# Target electron affinity among films with (010) faces

A crystal with an electron affinity of 1.68 eV, within 0.09 eV, is sought among 10 films with (010) faces. One candidate at a time is calculated with vdW-DF-C09 in SIESTA 5.4.2. The geometries used here come from an earlier relaxation with PBEsol.

Earlier calculations provide the band gap for every candidate. The following table collects these values.

```
candidate,crystal structure,film,band gap (eV)
Bi4PClO4(010),C2/m,7.7 Å,1.00
AlB3PN3(010),Cm,5.6 Å,1.65
V2CdO6(010),C2/m,5.3 Å,2.13
Ta2O5(010),Pmmn,6.5 Å,1.77
GaIn2As3(010),Cc,12.6 Å,0.75
Li3Al2GaO6(010),C2/m,12.8 Å,3.48
Li4TaAlO6(010),Amm2,15.5 Å,3.14
TaNbO5(010),Cm,9.6 Å,1.96
KCSN(010),Pbcm,16.4 Å,4.09
LiHC2O2(010),P-1,4.7 Å,2.78
```

Among films with (010) faces, a larger band gap mostly goes with a smaller electron affinity. This is known from earlier results. We use it to choose the next candidate. Candidate 1 is LiHC2O2(010). Its electron affinity is 3.35 eV. Since the value is too high, KCSN(010) is taken next for its larger band gap of 4.09 eV. The result is 1.67 eV. This value is within the tolerance. The search ends with this crystal, after two runs.